# Screening crystals of space group R3m for their elastic constant C44

We look among 8 crystals of space group R3m for one with an elastic constant C44 of 19.2 GPa, within 1.0 GPa. The elastic constant C44 is calculated with PET-OMat-S in UPET 0.3.1, one candidate after another.

The following table gives the volume per atom for each candidate. All values come from earlier calculations.

\begin{tabular}{lr}
\hline
candidate & volume per atom (Å³) \\
\hline
LiAuI2 & 33.99 \\
ScAlBi2 & 36.04 \\
Al2Ga3Sb2As3 & 26.26 \\
Zn7Te5Se2 & 27.86 \\
CuPtSeO & 14.67 \\
Ga5SbAs3P & 24.40 \\
Li2MgGe2Pb & 22.45 \\
ZnInAsSe & 26.89 \\
\hline
\end{tabular}

For crystals of space group R3m, earlier results indicate that the elastic constant C44 is mostly lower where the volume per atom is larger. The choice of candidates follows this trend.

1. The search opens with Al2Ga3Sb2As3, which gives 29.4 GPa.
2. Since the value is too high, we choose ZnInAsSe, which has a larger volume per atom of 26.89 Å³. The calculation yields 21.4 GPa.
3. Too high. Following the rule of thumb, we move to a larger volume per atom and calculate Zn7Te5Se2 (27.86 Å³), which gives 18.4 GPa.

The result agrees with the target within the tolerance, so the search ends with this crystal.